Candidates are taken from 15 crystals of four elements and calculated one by one with SevenNet 0.13.0 at the SevenNet-0+D3(BJ) level, until one has a formation energy within 0.1000 eV/atom of -2.7673 eV/atom.

Table: mean nearest-neighbour distance per candidate, from earlier calculations.

```json
[
  {"candidate": "Bi5AsTe5Se4 (P3m1)", "mean nearest-neighbour distance (Å)": 2.96},
  {"candidate": "BaTaNO2 (P4mm)", "mean nearest-neighbour distance (Å)": 2.15},
  {"candidate": "GaInTeSe (P3m1)", "mean nearest-neighbour distance (Å)": 2.63},
  {"candidate": "K8Si3SnO12 (Pm)", "mean nearest-neighbour distance (Å)": 2.07},
  {"candidate": "Li6LaYSb4 (P2/m)", "mean nearest-neighbour distance (Å)": 2.78},
  {"candidate": "SrLa2ZrO6 (P2_1/c)", "mean nearest-neighbour distance (Å)": 2.19},
  {"candidate": "Ba3Ti2SnO9 (Cmm2)", "mean nearest-neighbour distance (Å)": 2.12},
  {"candidate": "Ga3InSe2S2 (Pm)", "mean nearest-neighbour distance (Å)": 2.40},
  {"candidate": "Sr4ZrTi3O12 (Im-3m)", "mean nearest-neighbour distance (Å)": 2.13},
  {"candidate": "Ti2Si3SnO12 (P1)", "mean nearest-neighbour distance (Å)": 1.69},
  {"candidate": "Sb4SeS3I4 (Pm)", "mean nearest-neighbour distance (Å)": 2.75},
  {"candidate": "ZnCd3SeS3 (P1)", "mean nearest-neighbour distance (Å)": 2.45},
  {"candidate": "MgSc4ZnO8 (F-43m)", "mean nearest-neighbour distance (Å)": 2.05},
  {"candidate": "Ba3HfSn2O9 (P4/mmm)", "mean nearest-neighbour distance (Å)": 2.25},
  {"candidate": "CaMgCd2Cl8 (P2_1/m)", "mean nearest-neighbour distance (Å)": 2.61}
]
```

In earlier results for crystals of four elements, mean nearest-neighbour distance and formation energy mostly rise together: a larger mean nearest-neighbour distance means a higher formation energy. This informs which candidate is tried. The first candidate is Li6LaYSb4. Its formation energy is -0.8979 eV/atom. This is too high, so a crystal with a smaller mean nearest-neighbour distance is next: Ba3HfSn2O9, with 2.25 Å. It gives -2.7531 eV/atom. The result matches -2.7673 eV/atom, so this crystal is the one sought. The search ends after two runs.